The task is to find which of 13 crystals that contain zirconium has a formation energy of -1.734 eV/atom, within 0.100 eV/atom. The formation energy is calculated for one candidate at a time with PBEsol in VASP 6.6.1.

Values of volume per atom for the candidates, as obtained in earlier calculations, are collected below.

| candidate | structure | volume per atom (Å³) |
|---|---|---|
| ZrHfC2 | C2/m | 12.47 |
| Zr2Hf3CN4 | Immm | 11.70 |
| Zr4TaC5 | I4/mmm | 12.34 |
| ZrHf2GeO8 | P-42m | 10.55 |
| ZrTa3Si4 | Cmc2_1 | 15.55 |
| MgZrInRu | P4mm | 18.75 |
| Zr5HfN6 | P-6m2 | 11.73 |
| La2ZrZnO6 | Fm-3m | 13.04 |
| Ba2Sc4ZrHfO12 | Pm | 12.54 |
| ZrHfCO | P3m1 | 12.09 |
| MgZrAlRu | F-43m | 16.79 |
| ZrPt2GeN4 | Cm | 13.44 |
| ZrHfSN2 | Cm | 13.78 |

Earlier results for crystals that contain zirconium show that those with a larger volume per atom mostly have a higher formation energy. This guides the choice of candidates. The first candidate is Zr4TaC5, with a calculated formation energy of -0.889 eV/atom. With the value too high, the next choice is ZrHf2GeO8, whose volume per atom of 10.55 Å³ is smaller. The calculation gives -3.186 eV/atom. A straight line through the last two results places the target at a volume per atom of about 11.68 Å³. Of the remaining candidates, Zr2Hf3CN4 comes closest, at 11.70 Å³, and gives -1.819 eV/atom. This lies within the tolerance, which identifies this crystal as the one sought.